Which share of Nb replaced by Hf gives Nb2C (CdI2 type) a Poisson's ratio of 0.3397, to within 0.0010? Runs with PET-OMat-S in UPET 0.3.1 settle the question. Only the settings 0, 33.3, 83.3 and 100 % are available for runs.

The search begins at 33.3 %, which gives 0.3328. That is too low, and one run does not show which way to go, so the second run uses 83.3 %. It gives 0.3390. With this result the search is complete.